Goal: find the pressure at which the lattice parameter a of YTaO4 (P2/c) is 5.1557 Å, give or take 0.0030 Å. The calculations are done with BLYP in SIESTA. The available settings are 0, 2.5, 5 and 7.5 GPa, and no others can be run.

At 0 GPa, the first calculation gives 5.1927 Å.

So far the result is too high. The physics helps here: pressure usually shortens the lattice parameters. Following that, we go to 5 GPa, which gives 5.1541 Å. This is close enough to the target of 5.1557 Å, which ends the search after two runs.